### The volume per atom across crystals of space group P3m1: finding a match

The task is to find, among 12 crystals of space group P3m1, a crystal whose volume per atom is 17.08 Å³ to within 0.70 Å³. Each candidate is calculated in turn with r2SCAN, using VASP.

The following table shows the known mean atomic mass of all candidates.

```
candidate    mean atomic mass (u)
Ca2Mg4Bi3Sb                 92.61
Zn5PbTe6                   108.31
Zn2CdTeSe2                  88.12
TiAl3Pt                     64.78
SiC2                        17.37
In3BN4                      51.41
YAlP2                       44.46
Sr4Al3InSn4                 85.09
Al4Bi2SbP                   84.83
In5Tl3Te4                  141.47
InSiCN                      42.23
AlInAs2                     72.91
```

For crystals of space group P3m1, earlier results suggest that a higher mean atomic mass mostly goes with a larger volume per atom. This trend helps us decide which candidate to try next. The calculation for Sr4Al3InSn4, our first candidate, yields 29.51 Å³. The result lies above the target. Following the rule of thumb, we pick a crystal whose mean atomic mass is lower, namely InSiCN (42.23 u), and obtain 12.61 Å³. From the last two results, a linear estimate gives a mean atomic mass of roughly 53.57 u. Among the candidates left, In3BN4 is nearest with 51.41 u. The result is 13.33 Å³. Because the value is below the target, we look for a higher mean atomic mass and take TiAl3Pt (64.78 u). Its result is 17.18 Å³. That makes this crystal the one sought, and no further candidates need to be checked.